## Which pressure gives K2SnPbBr6 (P4/mmm) the lattice parameter c we want

The question here is at which pressure the lattice parameter c of K2SnPbBr6 (P4/mmm) reaches 11.50 Å, within 0.02 Å. We answer it with PBE calculations in the unnamed code. Only a fixed set of settings is available for runs, namely 0, 0.5, 1 and 2 GPa.

At 0 GPa, the first calculation gives 11.84 Å. Running 1 GPa next gives 11.66 Å. The choice of side comes from the fact that pressure usually shortens the lattice parameters, and the value before it was too high. A straight line through the last two runs reaches the target at about 1.89 GPa. The nearest available setting is 2 GPa, which gives 11.51 Å. This is close enough to the target of 11.50 Å, which ends the search after three runs.

Every run from the steps above, in order:

| pressure (GPa) | c (Å) |
|---|---|
| 0 | 11.84 |
| 1 | 11.66 |
| 2 | 11.51 |